Which of the crystals that contain tin has the Young's modulus we are after?

Which of 15 crystals that contain tin has a Young's modulus of 219.0 GPa, to within 8.0 GPa? We calculate the Young's modulus for one candidate at a time, using MACE-MPA-0 in MACE.

Earlier calculations give the mean nearest-neighbour distance for every candidate, as shown here.

| candidate | structure | mean nearest-neighbour distance (Å) |
|---|---|---|
| TiSiSn2O8 | Pm | 1.9273 |
| SnPb3Te4 | Pm-3m | 3.2634 |
| Co7Ag2Sn3 | P3m1 | 2.5259 |
| InAu2Sn2Pb | R3m | 2.9238 |
| Si3Ge2Sn3C4 | Cm | 2.0806 |
| SnO2 | Pbcn | 2.0626 |
| Sn4Pb2Se5S | Cm | 2.9976 |
| ZnTl2SnS4 | C2/m | 2.6886 |
| SiGeSn6O16 | Pmmm | 1.9524 |
| Al2GeSnO6 | R3 | 1.9565 |
| MnNi2Sn | Heusler | 2.6269 |
| BaSnO3 | cubic perovskite | 2.2654 |
| Ge11Sn | P3m1 | 2.4870 |
| Si6SnC | R3m | 2.1526 |
| In2Ni3Sn | P6/mmm | 2.6355 |

Earlier results for crystals that contain tin show that those with a larger mean nearest-neighbour distance mostly have a lower Young's modulus. We use this to guide our choice.

First, ZnTl2SnS4: the calculation gives 34.1 GPa. Since the value is too low, we look for a smaller mean nearest-neighbour distance. TiSiSn2O8 has 1.9273 Å, and its result is 261.6 GPa. Fitting a straight line to the last two results, we expect the target near a mean nearest-neighbour distance of 2.0699 Å. We try SnO2, the nearest remaining candidate at 2.0626 Å, and get 213.6 GPa. That is close enough to the target of 219.0 GPa, so the search ends with this crystal.